This search looked for a density of states near the Fermi level of 0.862 states/eV per atom, within 0.010 states/eV per atom, among 11 crystals that contain molybdenum. The density of states near the Fermi level was computed candidate by candidate with revPBE in FLEUR. Before these calculations, the structures were relaxed with r2SCAN. The table below gives the known mean atomic mass of every candidate.

| candidate | structure | mean atomic mass (u) |
|---|---|---|
| MoB2 | P6_3/mmc | 39.2 |
| TaWMo2P4 | Pmm2 | 85.1 |
| Nb3Mo4 | C2/m | 94.6 |
| Ta3Mo4 | C2/m | 132.4 |
| TiNb2MoN4 | P3m1 | 48.2 |
| Hf2WMoN4 | C2/m | 86.6 |
| HfTiMo2N4 | Pmm2 | 59.3 |
| Ru9Mo | P-6m2 | 100.6 |
| ZrHfMo2N4 | Pmm2 | 64.7 |
| TaNbWMoN4 | Pmm2 | 76.2 |
| GaMo3 | Pm-3n | 89.4 |

Earlier results for crystals that contain molybdenum showed that those with a higher mean atomic mass mostly had a higher density of states near the Fermi level. This trend guided the choice of candidates.

For ZrHfMo2N4, the first candidate, the result was 0.307 states/eV per atom. The result lay below the target. The next candidate, Ru9Mo, had a higher mean atomic mass (100.6 u) and gave 0.865 states/eV per atom. This crystal met the target, so the search stopped here.